This search asks which biaxial strain in the (11-20) plane gives AlSb (wurtzite) a mean nearest-neighbour distance of 2.687 Å, within 0.001 Å. The calculations are done with PBE in VASP. Runs can be done at -0.5, 0, +0.5 and +1 %, but not at any setting in between or beyond.

A first calculation at +0.5 % yields 2.699 Å. The current result is too high. Given that stretching a crystal usually moves its atoms apart, the setting 0 % is the sensible next step, and it yields 2.696 Å.

The change helped, just not enough, so we push on to −0.5 %. The result there is 2.687 Å. This result is close enough, so no further runs are needed.